**Ge (diamond): matching a target in-plane stress by varying the biaxial strain in the (111) plane**

The task was to set the biaxial strain in the (111) plane so that Ge (diamond) had an in-plane stress of -2.37 GPa, within 0.20 GPa. Calculations with GFN1-xTB in tblite answered it. We could run the calculations at -1.6, -0.8, +0.8 and +1.6 % and at no other settings.

We started at +0.8 %. The result was 1.03 GPa. The current value was too high. The next step followed from the fact that more stretching needs more tensile stress. We chose -0.8 %. It gave -1.10 GPa. Fitting a straight line to the last two points gave about -1.75 %. At -1.6 %, the nearest available setting, the value was -2.24 GPa. The target was -2.37 GPa, and this result fell within the tolerance. The search ended.